For Sc2PBr3 (P4/mmm), the maximum zone-centre vibration frequency is to reach 245 cm⁻¹, within 2 cm⁻¹. The share of Br replaced by Cl needed for this is found with PET-MAD-S 1.6 calculations in UPET 0.3.1. Values can be obtained at 0, 33.3, 66.7 and 100 %, but not in between.

A first run is made at 66.7 %. The result is 258 cm⁻¹. The value is too high. The direction is not yet known. A second run at 33.3 % gives 246 cm⁻¹. This lies close enough to the target of 245 cm⁻¹. The search stops after two runs.